For CdTe (zinc blende), we search for the biaxial strain in the (001) plane that gives a minimum direct gap of 1.45 eV within 0.01 eV. The calculations use HSE06@PBE in GPAW. We use crystal structures that were relaxed beforehand with PBEsol. Calculations are possible at 0, +1.2, +2.4 and +3.6 % and at no intermediate or further settings.

We start at +3.6 % and obtain 1.19 eV. A first result below the target at the outermost setting leaves only one direction open. The search therefore turns to +1.2 % and finds 1.36 eV. A linear estimate from the last two runs places the target near −0.1 %. We run at 0 %, the closest setting available, and obtain 1.45 eV. With this value inside the tolerance, no further run is needed.